Which biaxial strain in the (0001) plane gives TiTaNb2N4 (P3m1) an in-plane stress of −23.7 GPa, to within 2.0 GPa? PBEsol runs in the unnamed code settle this. Runs are possible only at the following settings: -3, -1.5, +1.5 and +3 %.

At +3 % the first run gives 19.8 GPa. So far the value is too high, and more stretching needs more tensile stress. Hence the next run uses +1.5 %. Result: 10.5 GPa. By a straight line through the last two points, the target lies at about −4.0 %. −3 % is nearest and gives −24.8 GPa. This matches the target of −23.7 GPa within the tolerance, so the search ends after three runs.

Summary of all runs, in chronological order:

```
strain (%)  in-plane stress (GPa)
3                            19.8
1.5                          10.5
−3                          −24.8
```